Setting the distance to the site's neighbours of TaWO4 (Cmmm) by variation of share of O replaced by Cl

This entry records a search for the share of O replaced by Cl at which TaWO4 (Cmmm) has a distance to the site's neighbours of 2.4498 Å, to within 0.0010 Å. All runs use PBE in CP2K. Calculations could be carried out only at the following settings: 0, 6.25, 12.5 and 25 %.

The first run, at 0 %, gave 2.0420 Å. Since the first run already sat at the end of the range and fell short of the target, the only settings left to test are on the opposite side. Setting 6.25 % was taken next and gave 2.4491 Å. The result agrees with the target of 2.4498 Å within the tolerance, so no further runs are needed. The search took two runs.